This section searches 11 crystals that contain germanium for one whose formation energy equals -1.751 eV/atom, allowing a deviation of 0.080 eV/atom. Each candidate is calculated separately in the unnamed plane-wave code with r2SCAN+D3(BJ)-ATM. Values of the volume per atom, obtained in earlier calculations, are available for all candidates and are given below.

| candidate | volume per atom (Å³) |
|---|---|
| GeSn2Se3S3 (P31m) | 23.9 |
| Hf2SiGeO8 (I-4m2) | 11.2 |
| HfSiGeSnO8 (Imm2) | 10.4 |
| MgGeSb2 (I-42d) | 31.0 |
| SiGeSn2O8 (I-4m2) | 10.9 |
| ZrTi2NbSi6Ge2 (C222) | 15.0 |
| ZrTiSi3Ge (C222) | 15.6 |
| LaAuGe (P6_3mc) | 23.6 |
| SrGe2 (P6/mmm) | 25.2 |
| ZnGeO3 (R3c) | 9.4 |
| Cs4GeSnICl11 (Cm) | 31.8 |

For crystals that contain germanium, previous results suggest that the volume per atom and the formation energy tend to rise together: those with a larger volume per atom mostly have a higher formation energy. This serves as a guide in the present search. The first candidate is MgGeSb2, with a formation energy of -0.116 eV/atom. To lower the result, a candidate with a smaller volume per atom is selected, namely ZrTiSi3Ge (15.6 Å³). It yields -0.503 eV/atom. This value is too high, so a crystal with a smaller volume per atom is considered next: ZnGeO3, whose volume per atom is 9.4 Å³. It gives -1.723 eV/atom. With this result, the crystal sought has been found, the target of -1.751 eV/atom having been met after three runs.